### Finding a crystal with a given effective electron mass among crystals that contain aluminium

I wanted to find which of 8 crystals that contain aluminium has an effective electron mass of 0.7 mₑ, within 0.1 mₑ, calculating the effective electron mass for one candidate at a time with r2SCAN in VASP 6.6.1.

I start from the minimum direct gap of the candidates, which earlier calculations have already determined. The values are listed below.

<table>
<tr><th>candidate</th><th>minimum direct gap (eV)</th></tr>
<tr><td>YAl2Ga3N6 (P-4m2)</td><td>2.156</td></tr>
<tr><td>BaAl2SnO6 (I-42m)</td><td>1.376</td></tr>
<tr><td>AlCdS2Cl (P2/m)</td><td>2.062</td></tr>
<tr><td>ScAl2InN4 (P4/mmm)</td><td>1.470</td></tr>
<tr><td>La2YAlO6 (C2/m)</td><td>4.718</td></tr>
<tr><td>LuYAl2O6 (I-42m)</td><td>4.354</td></tr>
<tr><td>AlGa3Ag4S8 (C2)</td><td>1.754</td></tr>
<tr><td>AlIn4Sb5 (Cm)</td><td>0.386</td></tr>
</table>

Earlier results for crystals that contain aluminium link the two properties: a larger minimum direct gap mostly means a larger effective electron mass. I pick the candidate accordingly.

I began with AlGa3Ag4S8, whose effective electron mass I calculated as 0.2 mₑ. To bring the value up, I picked LuYAl2O6, with a larger minimum direct gap (4.354 eV), and got 0.7 mₑ. This is the crystal the search was meant to find, and no further candidates need checking.